**Adjusting pressure to set the volume per atom of Sr2NbWO6 (P4/m)**

Target: volume per atom of Sr2NbWO6 (P4/m) equal to 12.432 Å³, tolerance 0.040 Å³. Variable: pressure. Method: r2SCAN. Program: VASP. Runs are available only at the following settings: 0, 4, 8 and 12 GPa.

The initial calculation at 0 GPa yields 12.914 Å³. The current result is too high. It is known that pressure lowers the volume per atom. Accordingly, 4 GPa is chosen next. Result: 12.656 Å³. The last two results, joined by a straight line, put the target near 7.5 GPa. The run is made at 8 GPa, the closest available setting, and gives 12.420 Å³. The search is terminated: the tolerance is satisfied after three runs.